# Finding a crystal with a given volume per atom among crystals of four elements

Among 11 crystals of four elements, we looked for one with a volume per atom of 15.00 Å³, allowing 0.20 Å³, and evaluated the candidates one by one with PBE+U in VASP 6.6.1.

The candidates and their known mean atomic mass are as follows.

```
candidate    structure  mean atomic mass (u)
Ca3Mn4BiO12         Pm                  37.0
Sr3MnInO6         C2/c                  48.1
MgTi2Ni2O8        Cmce                  28.1
Gd2WBC        P4_2/mnm                 104.2
Gd2Y6Rh5B12       C2/m                  59.7
CaNiSnO4          Pnma                  40.2
NaFeGe3O8          P-1                  32.7
CrHg2OF5          P3_1                  62.7
SrV4Mn3O12        C2/m                  32.4
Sr3MnCoO6         R-3c                  43.0
CsNaVO3           Cmcm                  42.5
```

The choice is guided by earlier results for crystals of four elements, in which a higher mean atomic mass mostly came with a larger volume per atom.

For CaNiSnO4, the first candidate, the volume per atom is 13.48 Å³.

The result is under the target, so the next choice was Gd2Y6Rh5B12, with its higher mean atomic mass of 59.7 u. It gives 14.62 Å³.

The last two results, taken on a straight line, call for a mean atomic mass near 66.2 u, and the best match remaining, CrHg2OF5 with 62.7 u, gives 15.12 Å³.

This lies within the tolerance around the target of 15.00 Å³, so this crystal is the one sought, found after three runs.